## Target volume per atom for W3MoS8 (P-6m2): a search over pressure

Using PBE+D3(BJ) in GPAW, I look for the pressure at which W3MoS8 (P-6m2) reaches a volume per atom of 16.0 Å³, within 0.1 Å³. Available settings: 0, 1.5, 3 and 6 GPa. Calculations at other settings are not possible.

Starting at 0 GPa, I get 17.4 Å³.

Result so far: too high. It is known that pressure lowers the volume per atom, which points to 3 GPa. That run gives 16.6 Å³.

Fitting a straight line to the last two runs, I expect the target near 5.3 GPa. The run at 6 GPa, the nearest option, gives 16.0 Å³.

This result lies within the tolerance of the target, and I stop after three runs.